# The pressure needed for a chosen minimum direct gap in AgCl (rock salt)

The question is at which pressure the minimum direct gap of AgCl (rock salt) reaches 3.172 eV, within 0.010 eV. We answer it with PBE calculations in SIESTA 5.4.2. The available runs are at 0, 1, 2 and 4 GPa only.

We start at 0 GPa and get 3.089 eV. The first run used a setting at the end of the range. Its result was too low. Only settings on one side remain. The next run uses 1 GPa. It gives 3.151 eV. Right direction, too short a step. At 2 GPa, further on, we get 3.204 eV. 1 GPa and 2 GPa are neighbouring settings, and the target of 3.172 eV lies between their results. Neither result is within the tolerance, though. The closer one is 1 GPa, at 3.151 eV. A straight line between the two results reaches 3.172 eV at about 1.4 GPa.